Finding the biaxial strain in the (10-10) plane that gives Al3AsP2 (P3m1) a target band gap

We want the biaxial strain in the (10-10) plane at which Al3AsP2 (P3m1) has a band gap of 1.597 eV, give or take 0.010 eV. The runs below use r2SCAN in GPAW 26.7.0. Before these calculations, the structures had been relaxed with a different method, PBEsol. For this one, runs can be done at 0, +0.75, +1.5 and +2.25 % and nowhere in between.

The first run, at +1.5 %, gives 1.507 eV. This falls short of the target. To find out which way to move, the next run is at 0 %, and it comes out at 1.681 eV. A linear estimate from the last two runs says about +0.72 %. So the next run is at +0.75 %, the nearest available, giving 1.592 eV. The result is within the tolerance around the target, which ends the search after three runs.